## Search over share of Al replaced by B for a target volume per atom of AlP (zinc blende)

I wanted to find the share of Al replaced by B at which AlP (zinc blende) had a volume per atom of 19.36 Å³, to within 0.50 Å³, and ran vdW-DF-C09 calculations in SIESTA 5.4.2 to find it. Runs were possible at 0, 25, 50, 75 and 100 % and at no other settings.

The starting point was 75 %, and the run there gave 14.08 Å³. This was too low. With only one result I could not tell which way to move, so the second run was at 25 %, giving 18.41 Å³. The last step had gone the right way but not far enough, so the next run was at 0 %, further on. It gave 20.90 Å³. No setting hit the target. The results for 0 % and 25 %, which are neighbours among the available settings, bracketed 19.36 Å³, but neither was within the tolerance. The closest was 25 % at 18.41 Å³, and a straight line between the two results reaches the target at about 15 %.